The question here is which of 11 crystals that contain titanium reaches a formation energy of −2.94 eV/atom, within 0.09 eV/atom. Candidates are calculated one after the other with PBEsol, using Quantum ESPRESSO.

Earlier calculations give the mean nearest-neighbour distance for every candidate, as shown in the following table.

```
candidate           mean nearest-neighbour distance (Å)
Ti3WC4 (R-3m)                                      2.15
Ti2AlTlS6 (Pmm2)                                   2.30
TiAl2W5 (P-4m2)                                    2.54
Sr2TiZnO6 (P4/mmm)                                 2.09
HfTiS4 (P-4m2)                                     2.46
TiGe2SnO6 (P4mm)                                   1.97
TiAl2W (Pmmm)                                      2.70
ZrHf2TiN4 (R3m)                                    2.20
TiSiO4 (Cmmm)                                      1.83
TiW (Cmmm)                                         2.71
La2TiAlSe6 (Fm-3m)                                 2.63
```

The choice of candidates is guided by earlier results for crystals that contain titanium. In these, a larger mean nearest-neighbour distance has mostly come with a higher formation energy. First, TiAl2W5 is calculated. Its formation energy is −0.13 eV/atom. Too high, so the next choice is TiSiO4, whose mean nearest-neighbour distance is smaller (1.83 Å). The result is −2.92 eV/atom. This crystal fits the search, and no further candidates are needed.